The exercise asked which of 10 crystals that contain niobium had a density of 6.483 g/cm³, within 0.300 g/cm³. The density was calculated with LDA in GPAW 26.7.0, one candidate at a time.

We already had the mean atomic mass for all candidates, as shown in the table.

| candidate | structure | mean atomic mass (u) |
|---|---|---|
| Nb2W3Mo2 | C2/m | 132.7 |
| NbIr | P4/mmm | 142.6 |
| NbWS4 | P-6m2 | 67.5 |
| NbSi | Cmmm | 60.5 |
| TaNb2Ru2W | P4mm | 125.5 |
| HfTaNbC3 | Imm2 | 81.4 |
| TaNbC2 | R-3m | 74.5 |
| NbSe2 | R3m | 83.6 |
| NbCoSb | half-Heusler | 91.2 |
| NbS2 | R3m | 52.3 |

The choice was guided by earlier results for crystals that contain niobium: among them, a higher mean atomic mass mostly came with a higher density.

We began with TaNbC2 and obtained 11.518 g/cm³. The last value exceeded the target, so NbSi, with its lower mean atomic mass of 60.5 u, was calculated next, giving 6.635 g/cm³. The result was within the tolerance of the target, which identified this crystal as the one sought.